Finding a wanted volume per atom among crystals of two elements

Using PBE in the unnamed plane-wave code, the volume per atom is calculated for candidates from a set of 12 crystals of two elements, one after another, until one reaches 10.072 Å³ within 0.700 Å³. The following table gives the known mean atomic mass of every candidate.

| candidate | structure | mean atomic mass (u) |
|---|---|---|
| TiC | CsCl type | 30 |
| SiSe3 | P6_3/m | 66 |
| As3F | P4/mmm | 61 |
| Au2Sb | Immm | 172 |
| Pb3O2 | R-3m | 131 |
| Be4Se3 | P6/mmm | 39 |
| TaH3 | P6_3/m | 46 |
| TiSi2 | P4mm | 35 |
| SiC2 | P6_3/mmc | 17 |
| Ga3As | P6/mmm | 71 |
| La2O3 | I-4m2 | 65 |
| SrMo2 | Pnnm | 93 |

For crystals of two elements, earlier results show a general trend: where the mean atomic mass is higher, the volume per atom is mostly larger. This trend guides the choice.

The first calculation is made for As3F and yields 16.584 Å³. Since the result is above the target, a crystal with a lower mean atomic mass is chosen next. This is SiC2, whose mean atomic mass is 17 u, and its result is 8.417 Å³. Drawing a straight line through the two most recent results points to a mean atomic mass near 26 u. Among the crystals left, TiC, at 30 u, is nearest, and its result is 9.913 Å³. That result is within the tolerance, so this is the crystal that was sought.